# The minimum direct gap across crystals with the fluorite structure and how to hit a target

The aim here is to find, among 10 crystals with the fluorite structure, one with a minimum direct gap of 4.818 eV to within 0.200 eV. Each candidate is calculated in turn using PBE0@PBE in GPAW. Before these calculations, all structures were relaxed with PBEsol.

The mean atomic mass is already known for each candidate and is listed below.

\begin{tabular}{lr}
\hline
candidate & mean atomic mass (u) \\
\hline
SrBr2 & 82 \\
BaF2 & 58 \\
CaF2 & 26 \\
HgF2 & 80 \\
SrI2 & 114 \\
CdF2 & 50 \\
CaCl2 & 37 \\
ZrO2 & 41 \\
PbCl2 & 93 \\
SrCl2 & 53 \\
\hline
\end{tabular}

The choice is guided by earlier results for crystals with the fluorite structure: those whose mean atomic mass is higher mostly have a minimum direct gap that is smaller.

1. Our first calculation, for CdF2, yields 6.470 eV.
2. That is too high, so we turn to a crystal with a higher mean atomic mass: SrBr2, whose mean atomic mass is 82 u. It gives 6.403 eV.
3. Too high, so a higher mean atomic mass is called for. The next choice is PbCl2, at 93 u, and it yields 5.947 eV.
4. The last result is too high, which points to a crystal with a higher mean atomic mass. For SrI2, with 114 u, we get 4.706 eV.

That settles it: this is the crystal the search set out to find.